### Finding the pressure that gives SrCaSn2O6 (Fm-3m) a chosen band gap

For SrCaSn2O6 (Fm-3m), the question is at which pressure the band gap reaches 1.674 eV, within 0.030 eV. Calculations with PBEsol in VASP 6.6.1 answer it one run at a time. The calculations can only be carried out at a fixed set of settings, namely 0, 2.5, 5 and 7.5 GPa.

At 0 GPa, the starting point, the result is 1.481 eV.

The first run already used a setting at one end of the available range, and its result came out too low. That leaves only settings on one side to try, so the next run uses 5 GPa. It gives 1.873 eV.

Following a straight line through the latest two runs leads to roughly 2.5 GPa. At 2.5 GPa, the closest setting, the value is 1.682 eV.

That result lies within the tolerance, and the search ends here, after three runs.